Among 11 films that contain potassium, one with an electron affinity of 2.5 eV within 0.1 eV is sought. Candidates are calculated one after another using PBE in GPAW.

Values of band gap for the candidates, obtained in earlier calculations, are collected in the table below.

| candidate | crystal structure | film | band gap (eV) |
|---|---|---|---|
| K2Sn2SbAs(11-20) | P3m1 | 4.3 Å | 0.7 |
| K2PdCl6(111) | Fm-3m | 23.0 Å | 1.2 |
| KH(001) | – | 11 Å, K at the surface | 3.1 |
| CsKPtBr3Cl3(11-20) | R3m | 7.5 Å | 1.9 |
| CsKBr2(11-20) | R-3m | 7.5 Å | 3.5 |
| KMgSb(100) | P4/nmm | 9.7 Å | 1.0 |
| KBH4(110) | F-43m | 7.1 Å | 5.0 |
| KNaSe(001) | Pnma | 8.8 Å | 1.8 |
| K2HCl(11-20) | R-3m | 8.6 Å | 3.0 |
| Rb2KI3(001) | – | 11 Å, Rb at the surface | 3.9 |
| KNa2AuO2(001) | Pnnm | 5.9 Å | 0.9 |

Among films that contain potassium, a larger band gap has in earlier results mostly gone together with a smaller electron affinity, and the selection follows this relation.

Calculated first, KNa2AuO2(001) has an electron affinity of 2.3 eV. This is too low, so a crystal with a smaller band gap is taken next: K2Sn2SbAs(11-20), whose band gap is 0.7 eV. It gives 2.5 eV. This crystal thus meets the target of 2.5 eV within the tolerance and ends the search after two runs.